Using PET-MAD-S 1.6 in UPET, we calculate the shear modulus of 11 crystals that contain hafnium one by one until we find a value within 5.0 GPa of 44.2 GPa.

For each candidate we already have the formation energy from previous calculations, as listed here:

\begin{tabular}{lrr}
\hline
candidate & structure & formation energy (eV/atom) \\
\hline
Hf5SiN8 & R-3m & -1.63 \\
HfMoC2 & P4/mmm & -0.49 \\
Hf2Ta3C5 & I4/mmm & -0.89 \\
Ca3Hf3Ge2C2 & P-4m2 & -0.35 \\
HfTaIr6 & Fm-3m & -0.80 \\
Zr2HfTi2NbN6 & Amm2 & -1.80 \\
Hf8C5 & R-3m & -0.89 \\
ZrHf5 & P-6m2 & 0.00 \\
HfSi3Ge2C2 & Cmm2 & 0.14 \\
HfSnTe2S2 & Imma & -0.79 \\
Zr2HfCN2 & Immm & -1.73 \\
\hline
\end{tabular}

For crystals that contain hafnium, previous results indicate that the shear modulus mostly falls as the formation energy rises: a higher formation energy tends to mean a lower shear modulus. The choice of candidate follows this trend. The first candidate is HfTaIr6, and its shear modulus comes out at 193.4 GPa. That is above the target, so the next candidate should have a higher formation energy: HfSi3Ge2C2, whose formation energy is 0.14 eV/atom. It gives 38.7 GPa. The last two results, joined by a straight line, indicate a formation energy of about 0.11 eV/atom. The next candidate is therefore ZrHf5, whose formation energy of 0.00 eV/atom is closest, and the calculation gives 46.4 GPa. That result is within the tolerance, so this crystal is the one sought.